The goal is to find, among 12 crystals that contain phosphorus, a crystal whose transverse speed of sound is 2.8 km/s to within 0.1 km/s. The transverse speed of sound was computed with PET-MAD-S 1.6+D3(BJ) in UPET 0.3.1, candidate by candidate.

These are the volume per atom values from earlier calculations, one per candidate:

```
candidate             volume per atom (Å³)
Ga5Sb2P3 (R3m)                      23.129
In3SbAsP (Imm2)                     29.067
In3CuP2Te2 (P-4m2)                  27.418
K4AgAuP2 (C2/m)                     26.895
Ga3As2P (P3m1)                      21.591
Al3InSbAsP2 (Pmm2)                  24.113
Al3Ga3Sb3AsP2 (P31m)                24.556
AlTlAsP (P3m1)                      24.817
BaZnPF (P4/nmm)                     19.942
GaP (zinc blende)                   19.915
AlIn3SbAsP2 (Pmm2)                  26.526
Al4GaAsP4 (R3m)                     20.631
```

Among crystals that contain phosphorus, the earlier data show volume per atom and transverse speed of sound mostly moving in opposite directions: a larger volume per atom usually means a lower transverse speed of sound. The choice of candidates follows that. The first calculation is for AlTlAsP. It gives 2.3 km/s. That's below the target. Next is Ga3As2P, whose volume per atom is smaller at 21.591 Å³, and it gives 3.0 km/s. The linear estimate from the last two results is a volume per atom of about 22.513 Å³. Ga5Sb2P3 comes closest among those left, with 23.129 Å³, and gives 2.8 km/s. This one meets the target of 2.8 km/s, so the search ends here after three runs.